**Finding the pressure at which Cu (fcc) reaches a target longitudinal speed of sound**

The aim is to find the pressure at which Cu (fcc) has a longitudinal speed of sound of 5.04 km/s, to within 0.02 km/s. The runs use PET-OMAD-S in UPET. The choice is limited to 0, 1.5, 3, 4.5 and 6 GPa. Settings in between can't be run.

A first run at 0 GPa comes out at 4.87 km/s. Too low on the first run, at the edge of the range. Only one direction is left to search. With 1.5 GPa, the result is 4.95 km/s.

A straight line through the last two runs reaches the target at about 3.2 GPa. The nearest available setting is 3 GPa, which gives 5.03 km/s. That matches 5.04 km/s within the tolerance, so no more runs are needed.